# Search over thickness of a film with (11-20) faces for a chosen minimum direct gap of Li5NCl2 (R-3m)

This search determined the thickness of a film with (11-20) faces at which the minimum direct gap of Li5NCl2 (R-3m) equalled 1.67 eV within 0.01 eV, using PBEsol in the unnamed code. Only the settings 3.6, 5.4, 7.2 and 9 Å were open to calculation.

The search began at 5.4 Å, where the calculation gave 1.62 eV.

The result was too low, and by itself it could not show the direction to take. A run at 7.2 Å followed and gave 1.64 eV.

The last step had gone the right way but not far enough, so the next run was made further on, at 9 Å. It gave 1.67 eV.

This met the tolerance, and the search stopped after three runs.